Among 13 crystals that contain tellurium, a crystal with an effective electron mass of 0.43 mₑ within 0.02 mₑ is sought. The candidates are calculated one after another with GLLB-SC in GPAW. The geometries used here had been obtained beforehand by relaxation with PBE+D3(BJ).

Values of the minimum direct gap are available from earlier calculations for all candidates and are collected in the table below.

```
candidate    structure  minimum direct gap (eV)
Bi3SbTe3S3          Pm                     0.63
Bi2Te2ICl         P3m1                     1.85
W4TeS7              Cm                     1.90
MoTeSe          P6_3mc                     1.56
As2Te2S            R3m                     0.46
Bi3SbTe4Se2         Pm                     0.40
MoTeSe           P-3m1                     1.44
W3MoTe2Se6        P3m1                     1.39
WMoTeS3         Pmn2_1                     1.58
GaInTeSe            Cm                     0.76
Sc2Te2ICl         P3m1                     2.46
ScBiTeSe2          R3m                     2.34
As2Te2ICl         P3m1                     1.28
```

Earlier results for crystals that contain tellurium show that those with a larger minimum direct gap mostly have a larger effective electron mass. This trend was used to guide the choice of candidates.

The first candidate is As2Te2ICl, for which an effective electron mass of 0.24 mₑ is obtained. The result lies below the target. Accordingly, Bi2Te2ICl, whose minimum direct gap of 1.85 eV is larger, is calculated next and gives 0.26 mₑ. To raise the result, a crystal with a larger minimum direct gap is selected: ScBiTeSe2 (2.34 eV). Its calculation yields 0.91 mₑ. From a straight line through the last two points, the target is expected near a minimum direct gap of 1.98 eV. Among those remaining, W4TeS7 (1.90 eV) is nearest, and its calculation gives 0.55 mₑ. No further crystal was identified. From the results obtained so far and the rule used to guide the search, the desired crystal is expected to have a minimum direct gap between 1.85 eV and 1.90 eV, yet none of the remaining candidates falls in this interval. The closest value was found for W4TeS7, at 0.55 mₑ.